The aim is to find the strain along [010] under uniaxial stress at which Mn2Fe2Ni3Pd (Pmmm) attains a mean nearest-neighbour distance of 2.5464 Å (tolerance 0.0005 Å). Calculations with MACE-MPA-0 in MACE are used to answer this. The admissible settings are limited to -1.5, -0.75, 0, +0.75 and +1.5 %.

At -1.5 %, the initial calculation yields 2.5539 Å. An extreme setting was used for the first run, and the resulting value exceeded the target. The remaining settings all lie on one side of it. Of these, -0.75 % came next and gave 2.5511 Å. The straight line through the previous two results meets the target at about +0.51 %. Taking the nearest available setting, +0.75 %, the value obtained is 2.5463 Å. This lies within the tolerance, and the search ends here.

The complete record of runs, in the order in which they were made, is as follows.

<table>
<tr><th>strain (%)</th><th>mean nearest-neighbour distance (Å)</th></tr>
<tr><td>-1.5</td><td>2.5539</td></tr>
<tr><td>-0.75</td><td>2.5511</td></tr>
<tr><td>0.75</td><td>2.5463</td></tr>
</table>